This workflow searches 12 films that contain magnesium for an electron affinity of 3.321 eV, accepting results within 0.100 eV. Each candidate is calculated in turn with LDA in VASP 6.6.1.

The band gap of each candidate is known from earlier calculations and is listed below.

```
candidate         crystal structure    film  band gap (eV)
MgTe(10-10)                wurtzite   7.9 Å          2.469
MgZn2S3(010)                     Cm  17.2 Å          2.482
MgF2(001)                    rutile   4.5 Å          5.656
MgCdTe2(11-20)                 P3m1   6.8 Å          2.139
MgZn2CdO4(11-20)               P3m1   6.5 Å          1.461
MgO(001)                  rock salt   4.2 Å          3.478
MgSnO3(0001)                    R-3  18.6 Å          3.011
MgZn3CdS5(11-20)                R3m   7.7 Å          2.437
Mg4ZnO5(001)                   Immm   7.4 Å          1.662
MgGeO3(11-20)                   R-3   9.8 Å          2.701
MgSiO3(11-20)                   R-3   9.4 Å          3.743
Mg2Ge(110)             antifluorite   9.0 Å          0.236
```

The choice of candidate is guided by earlier results for films that contain magnesium: in these, the band gap and electron affinity mostly move in opposite directions, so a larger band gap points to a smaller electron affinity. First, MgZn2S3(010) is calculated, giving 3.657 eV. Too high. The next choice is MgSnO3(0001), whose band gap of 3.011 eV is larger, and it yields 3.292 eV. The value is close enough to 3.321 eV, so this is the crystal required.